Which biaxial strain in the (0001) plane gives ZnO (wurtzite) the wanted mean nearest-neighbour distance

For ZnO (wurtzite), the biaxial strain in the (0001) plane is sought that brings the mean nearest-neighbour distance to 1.9644 Å, within 0.0007 Å, using PBEsol calculations in Quantum ESPRESSO 7.5. Only the settings -2.4, -1.6, -0.8 and 0 % can be computed.

Run one, at -2.4 %: 1.9557 Å. So far the result is too low. Because stretching a crystal usually moves its atoms apart, the search moves to -0.8 %. The result there is 1.9645 Å. That result meets the target of 1.9644 Å within the tolerance. The search stops after two runs.